# Which of the films with (110) faces comes closest to the target maximum atomic spin moment

We set out to find which of 8 films with (110) faces has a maximum atomic spin moment of 2.79 μB, within 0.10 μB, calculating the maximum atomic spin moment with LDA in Quantum ESPRESSO for one candidate at a time. Before these calculations, the crystal structures had been relaxed with PBE. The density of states near the Fermi level of each candidate is known from earlier calculations and is listed in the table below.

<table>
<tr><th>candidate</th><th>crystal structure</th><th>film</th><th>DOS within 0.2 eV of the Fermi level (states/eV per atom)</th></tr>
<tr><td>FeNi2(110)</td><td>I4/mmm</td><td>8.9 Å</td><td>1.02</td></tr>
<tr><td>AlFe(110)</td><td>CsCl type</td><td>10.2 Å</td><td>1.05</td></tr>
<tr><td>MnNi2Si(110)</td><td>–</td><td>8 Å, Mn at the surface</td><td>0.61</td></tr>
<tr><td>MnO(110)</td><td>rock salt</td><td>9.4 Å</td><td>0.66</td></tr>
<tr><td>MnFeNi4Si2(110)</td><td>–</td><td>8 Å, Fe at the surface</td><td>0.91</td></tr>
<tr><td>Fe2CoAu(110)</td><td>Pmmm</td><td>4.3 Å</td><td>1.16</td></tr>
<tr><td>NiPt(110)</td><td>P4/mmm</td><td>9.6 Å</td><td>1.70</td></tr>
<tr><td>VCrBC(110)</td><td>–</td><td>8 Å, Cr at the surface</td><td>0.71</td></tr>
</table>

The selection was guided by the trend seen earlier for films with (110) faces, in which a higher density of states near the Fermi level mostly comes with a smaller maximum atomic spin moment. The first candidate was MnO(110), whose maximum atomic spin moment came out as 3.78 μB. With the value above the target, we moved to MnFeNi4Si2(110), whose density of states near the Fermi level of 0.91 states/eV per atom is higher, and found 3.05 μB. From a linear estimate based on the last two results we expected the target near a density of states near the Fermi level of 1.00 states/eV per atom, so we took FeNi2(110), the closest remaining candidate at 1.02 states/eV per atom, and obtained 2.95 μB. A straight line through the last two results puts the target at a density of states near the Fermi level of about 1.20 states/eV per atom. Of the remaining candidates, Fe2CoAu(110) comes nearest with 1.16 states/eV per atom, and it gave 2.78 μB. The search therefore stopped with this crystal as the one being looked for.